We want the strain along [11-20] under uniaxial stress at which Ga2In2Se3S (P3m1) has a minimum direct gap of 0.56 eV, give or take 0.01 eV, and find it with PBE+D3(BJ) in VASP. We can run calculations at -3, -2, -1 and 0 % and at no other settings.

The first run, at 0 %, gives 0.43 eV. The first run used the setting at one end of the range, and its value came out too low. That leaves only the settings on one side, so −2 % is tried next. It gives 0.56 eV. The result lies within the tolerance, which ends the search after two runs.